Among 11 crystals of space group R3m that contain phosphorus, which one has a band gap of 0.30 eV to within 0.05 eV? We calculate the band gap with revTPSS in VASP 6.6.1, taking one candidate at a time. These calculations start from structures relaxed with PBE, not with the method used for the properties themselves. For every candidate we already know the mean atomic mass, as given in the following table.

| candidate | mean atomic mass (u) |
|---|---|
| GaIn3As3P | 83.7 |
| Al2AsP | 40.0 |
| AlGa3P4 | 45.0 |
| GaBP2 | 35.6 |
| GaIn4Sb3P2 | 95.6 |
| GaInSbP | 84.3 |
| Al4SbAs2P | 51.3 |
| GaInAsP | 72.6 |
| Al3Ga2AsP4 | 41.9 |
| InBP2 | 46.9 |
| Ga3InP4 | 56.0 |

Earlier results for crystals of space group R3m that contain phosphorus show that those with a higher mean atomic mass mostly have a smaller band gap. We use this to guide the choice among the candidates.

The search opens with GaIn3As3P, which gives 0.00 eV. To raise the value, the next candidate is GaInAsP, with a lower mean atomic mass, namely 72.6 u. Its result is 0.29 eV. The value for GaInAsP, 0.29 eV, meets the target of 0.30 eV. In total, two runs were needed.